The aim is to identify the biaxial strain in the plane normal to [001] for which CdS (zinc blende) exhibits a shortest interatomic distance of 2.536 Å within 0.001 Å. The calculations employ r2SCAN as implemented in the unnamed code. In the present work, only the settings -3, -2.5, -2, -1.5, -1, -0.5 and 0 % were accessible to calculation.

A first calculation is made at 0 %, giving 2.545 Å. The current value is too high. As stretching a crystal usually moves its atoms apart, the appropriate next setting is −1.5 %, for which the calculation returned 2.539 Å. The last step went in the right direction but not far enough, so the next run is made further on, at −2 %. It gives 2.537 Å. The result agrees with the target of 2.536 Å within the tolerance, which concludes the search.